For ZnCO3 (R-3c), we search for the strain along [0001] under uniaxial stress that gives a band gap of 6.466 eV within 0.008 eV. The runs use GLLB-SC in GPAW. All geometries had been optimized with PBEsol before this work. Calculations are available only at -3.6, -2.4, -1.2 and 0 %.

A first run at 0 % yields 6.446 eV.

The search began at an end of the available settings. That result falls short of the target. The next candidate is -2.4 %, on the only side left. It yields 6.524 eV.

Since the target lies between the runs at -2.4 % and 0 %, we choose -1.2 %. It gives 6.485 eV.

No setting meets the tolerance. The target of 6.466 eV lies between the results for -1.2 % and 0 %, two neighbouring settings. The closer one is -1.2 %, with 6.485 eV. A straight line between the two results reaches the target near -0.6 %.